**Setting the density of TaAl10W (P312) by varying the strain along [11-20] under uniaxial stress**

Using PBE in VASP 6.6.1, we search for the strain along [11-20] under uniaxial stress at which the density of TaAl10W (P312) equals 5.45 g/cm³, give or take 0.01 g/cm³. Since calculations could be done at -2.4, -1.2, 0, +1.2 and +2.4 % only, the question must be answered among these values.

Starting at 0 %, we find 5.53 g/cm³. +2.4 % is the next choice: the value is too high, and stretching a crystal usually lowers its density. It yields 5.45 g/cm³. Since this is within the tolerance of the target value, the search is complete after two runs.